This search varies the biaxial strain in the (0001) plane for AlN (wurtzite). The target is a strain normal to the plane of -1.18 %, give or take 0.10 %. The calculations use PET-OMAD-S in UPET 0.3.1. Calculations can be done for -2, -1, +1 and +2 % and for no other setting.

At -1 %, the first run yields 0.51 %. The current value is too high. The next setting follows from physics, because a crystal that is stretched in a plane usually gets thinner across it. We choose +1 %. It yields -0.58 %. A linear estimate from the last two runs points to about +2.1 %. We run at +2 %, the closest setting available. The result is -1.25 %. This is within the tolerance of the target, -1.18 %. The search ends here, after three runs.

Here are the runs described above, listed in the order made.

| strain (%) | normal strain (%) |
|---|---|
| -1 | 0.51 |
| 1 | -0.58 |
| 2 | -1.25 |